# The shear strain between [11-20] and [1-100] at which MoN (P6_3/mmc) reaches a given mean nearest-neighbour distance

At which shear strain between [11-20] and [1-100] does the mean nearest-neighbour distance of MoN (P6_3/mmc) reach 2.1428 Å, within 0.0007 Å? Calculations with PBEsol in SIESTA 5.4.2 answer this. Runs are possible only at 0, +1.5, +3 and +4.5 %.

We begin at +4.5 % and get 2.1381 Å.

The first value was too low, and it came from an end setting. Only one direction is open. The next run uses +3 % and gives 2.1424 Å.

The result is close enough to 2.1428 Å. The search ends after two runs.